This workflow looks for the biaxial strain in the (10-10) plane that brings the volume per atom of Zn2HgTe2Se (P3m1) to 30.003 Å³, with a tolerance of 0.100 Å³. The calculations use r2SCAN in the unnamed plane-wave code. The set of settings for which runs can be carried out is fixed to 0, +1.5, +3 and +4.5 %.

At +3 %, the first calculation gives 29.801 Å³. The next setting follows from the fact that stretching a crystal usually gives it more volume. Since the value so far is too low, the run is made at +4.5 %, and the result is 30.315 Å³. At this point the search stops with no match. The results for +3 % and +4.5 % enclose the target of 30.003 Å³, but both lie outside the tolerance, and no setting exists between them. The closest result belongs to +3 %, which gives 29.801 Å³. A straight line through the two results meets the target at about +3.6 %.